The aim was to find the share of Pt replaced by Au at which the density of Pt2SnBi (P-6m2) reached 11.88 g/cm³, within 0.08 g/cm³. This was determined by calculations with PBE in the unnamed code. Calculations could be carried out only at 0, 25, 50, 75 and 100 %.

The first run, at 50 %, gave 12.51 g/cm³. The result exceeded the target, but one run alone did not indicate the direction. A second run at 25 % gave 12.94 g/cm³. A linear estimate from the last two runs gave about 87 %, and the calculation was therefore made at 75 %, the nearest setting, yielding 12.18 g/cm³. From the last two runs, a linear estimate placed the target at roughly 95 %. The nearest setting available was 100 %, which gave 11.84 g/cm³. This was within the tolerance, and the search ended.